# Locating the biaxial strain in the (0001) plane that sets the in-plane stress of GaIn6Sb7 (R3m)

The question was at which biaxial strain in the (0001) plane the in-plane stress of GaIn6Sb7 (R3m) comes to -1.075 GPa, within 0.100 GPa. We answered it with PBE calculations in the unnamed plane-wave code. Calculations are available only at -1.6, -0.8, +0.8 and +1.6 %.

A first calculation at +1.6 % yielded 1.193 GPa. So far the result is too high. It is known that more stretching needs more tensile stress. The search therefore moves to +0.8 %. There the value is 0.612 GPa. From the last two runs, a linear estimate puts the target at about -1.52 %. The run at the nearest setting, -1.6 %, yielded -1.375 GPa. Since the results at -1.6 % and +0.8 % bracket the target, we next ran at -0.8 %, which lies between them, and obtained -0.671 GPa. The search ends without a suitable setting. The neighbouring settings -1.6 % and -0.8 % bracket the target of -1.075 GPa. Both results lie outside the tolerance. The nearer result is -1.375 GPa, obtained at -1.6 %. Linear interpolation places the target at about -1.26 %.